## The band gap of crystals that contain phosphorus: a targeted search

Which of 10 crystals that contain phosphorus has a band gap of 0.33 eV, within 0.06 eV? We answer this by calculating one candidate at a time with revPBE+D3(BJ) in Quantum ESPRESSO. Before these calculations, all structures were relaxed with PBE. The table below lists the mean atomic mass of each candidate, which is already known.

| candidate | structure | mean atomic mass (u) |
|---|---|---|
| Al3InP4 | Amm2 | 39.96 |
| AlInBiP | P3m1 | 95.44 |
| NaPSeS | R3m | 41.25 |
| In3As2P | I-4m2 | 87.55 |
| GaInSbP | Pmm2 | 84.32 |
| GaInSbP | P3m1 | 84.32 |
| Al3GaP4 | P6_3mc | 34.32 |
| InP | zinc blende | 72.90 |
| Ga2In2SbAsP2 | Pmm2 | 78.46 |
| GaInAsP | Pmm2 | 72.61 |

The choice is guided by earlier results for crystals that contain phosphorus. In those, crystals with a higher mean atomic mass mostly show a smaller band gap.

We start with Al3InP4 and obtain a band gap of 1.50 eV.

We are above the target and go to a higher mean atomic mass: the calculation for In3As2P, with a mean atomic mass of 87.55 u, yields 0.00 eV.

Linear estimate from the last two points: a mean atomic mass of about 77.08 u. The closest remaining candidate is Ga2In2SbAsP2, at 78.46 u, and it yields 0.00 eV.

The result is below the target. We therefore choose a candidate with a lower mean atomic mass, namely GaInAsP (72.61 u), and obtain 0.16 eV.

We are below the target and go to a lower mean atomic mass: the calculation for NaPSeS, with a mean atomic mass of 41.25 u, yields 0.67 eV.

At this point the protocol stops. The rule we followed, together with the results collected so far, places the mean atomic mass of the wanted crystal between 41.25 u and 72.61 u. No candidate that remains untried has a mean atomic mass in that interval. The nearest value we obtained was 0.16 eV, for GaInAsP.